Calculations in UPET with PET-OMat-S give the volume per atom of one candidate at a time. The search covers 13 crystals of space group P6_3mc. The target is 19.830 Å³, within 0.900 Å³. For every candidate, the mean atomic mass is known in advance:

```
candidate  mean atomic mass (u)
AlGa2Bi3                    132
Si3GeC2                      30
ZrSiC2                       36
Ba4Br6O                      95
AlGaInSb3                    96
KHgAs                       105
AlGaInAs3                    73
AlGa2N3                      35
NbSbC2                       60
KZnAs                        60
AlGa2As3                     65
GePbC2                       76
Ge3C                         57
```

Among crystals of space group P6_3mc, a higher mean atomic mass mostly goes with a larger volume per atom. Earlier results show this. We use it to pick the next candidate. First up: KHgAs, with a volume per atom of 34.624 Å³. Above target, so the search turns to a lower mean atomic mass. Ge3C has 57 u and gives 17.602 Å³. The linear estimate is a mean atomic mass of about 63 u. Nearest among the rest is AlGa2As3, with 65 u. Its result is 23.714 Å³. That is too high. So a crystal with a lower mean atomic mass comes next: NbSbC2, whose mean atomic mass is 60 u. It gives 19.938 Å³. That is close enough to 19.830 Å³. The search ends after four runs.